Choosing the strain along [010] under uniaxial stress that gives MgZn2O3 (Imm2) a wanted mean nearest-neighbour distance

We want the strain along [010] under uniaxial stress at which MgZn2O3 (Imm2) has a mean nearest-neighbour distance of 1.9727 Å, give or take 0.0004 Å. To find it we run PET-MAD-S 1.6 calculations with UPET. Keep in mind, though, that runs are possible at -2, -1, 0, +1 and +2 % and nowhere in between.

We start at 0 %, which gives 1.9683 Å.

The value so far is too low, and since stretching a crystal usually moves its atoms apart, the next setting to try is +2 %, which gives 1.9727 Å.

That is within the tolerance of the target, so the search stops here.